Target: an entropy at 298 K of 14.4 J/(K·mol of atoms) for MgTiO3 (R-3), within 0.1 J/(K·mol of atoms). To get there, the pressure is changed and each run is calculated in VASP 6.6.1 with PBEsol. Calculations are limited to 0, 2.5, 5 and 7.5 GPa.

First run at 0 GPa: 15.0 J/(K·mol of atoms).

Too high on the first run, which already used an extreme setting. The remaining choices all lie on one side. Trying 5 GPa: 14.4 J/(K·mol of atoms).

That is within the tolerance of the target, so the search stops here.